**Finding the thickness of a film with (10-10) faces at which AgCl (wurtzite) reaches a target electron affinity**

Target: an electron affinity of 4.963 eV ± 0.020 eV for AgCl (wurtzite). Runs with PBEsol in GPAW vary the thickness of a film with (10-10) faces until the target is met. Runs are possible only at 3.6, 7.3, 10.9 and 14.6 Å.

We start at 3.6 Å and get 3.787 eV. The opening run takes an extreme setting. Its value comes out too low, so only the settings on one side stay in play. Next is 10.9 Å, which gives 4.912 eV. The direction is right, but the step is too short. At 14.6 Å, the value becomes 4.965 eV. The value falls within the tolerance. No further run is needed.